### Which of the crystals of three elements reaches the wanted mean nearest-neighbour distance

The question here is which of 11 crystals of three elements has a mean nearest-neighbour distance of 2.79 Å, within 0.03 Å. The mean nearest-neighbour distance is calculated for one candidate at a time with SevenNet-0 in SevenNet 0.13.0.

Already known for every candidate, the mean atomic mass is given in the following table.

```
candidate,mean atomic mass (u)
CoPdGe (P4/nmm),79.33
TiNbO4 (I4_1/a),34.13
SnPb3Te4 (P4/mmm),156.34
CuPF4 (R-3m),28.42
Co2CuPd (P4mm),71.96
MgCuO2 (Pmn2_1),29.96
YInO3 (Pm),50.34
Mn3ZnF8 (P2/m),31.85
BaPd2As2 (P4/mmm),100.00
GaInO2 (P3m1),54.14
Fe3CoB4 (Pm),33.71
```

For crystals of three elements, a higher mean atomic mass has mostly been found together with a larger mean nearest-neighbour distance in earlier results. The search uses this to decide which candidate to calculate next.

For Mn3ZnF8, the first crystal calculated, the mean nearest-neighbour distance is 2.12 Å. The result falls short of the target, so the search moves to BaPd2As2, whose mean atomic mass of 100.00 u is higher. It gives 2.78 Å. The result matches the target of 2.79 Å within the tolerance, so the search stops with this crystal.